There are 10 crystals that contain ruthenium to choose from. The aim is a net spin moment per atom of 0.198 μB, within 0.030 μB. Candidates are calculated one after the other with LDA in Quantum ESPRESSO. The geometries come from an earlier relaxation with PBEsol, a separate method.

Earlier calculations give the density of states near the Fermi level of each candidate. The table lists them.

\begin{tabular}{lr}
\hline
candidate & DOS within 0.2 eV of the Fermi level (states/eV per atom) \\
\hline
La2ScRuO6 (Fm-3m) & 0.5 \\
RuWO5 (I4mm) & 0.7 \\
CoNi2Ru (P3m1) & 1.3 \\
CoCuRu2 (Pmm2) & 1.2 \\
Sr2ZrRuO6 (I4/m) & 0.3 \\
Co6RhRu (Pmm2) & 1.1 \\
Sr2HfRuO6 (C2/m) & 0.3 \\
CoNi2Ru (P-6m2) & 1.4 \\
Co2Ru (C2/m) & 1.2 \\
La2AlRuO6 (Fm-3m) & 0.4 \\
\hline
\end{tabular}

We use a rule from earlier results for crystals that contain ruthenium. In these crystals, the net spin moment per atom mostly rises with the density of states near the Fermi level. So a higher density of states near the Fermi level points to a larger net spin moment per atom. The first crystal tried is Co6RhRu. The result is 1.112 μB. The result is too high. The search moves to a lower density of states near the Fermi level. The next candidate is Sr2ZrRuO6, at 0.3 states/eV per atom. It yields 0.197 μB. This crystal meets the target within the tolerance. No further candidates are needed.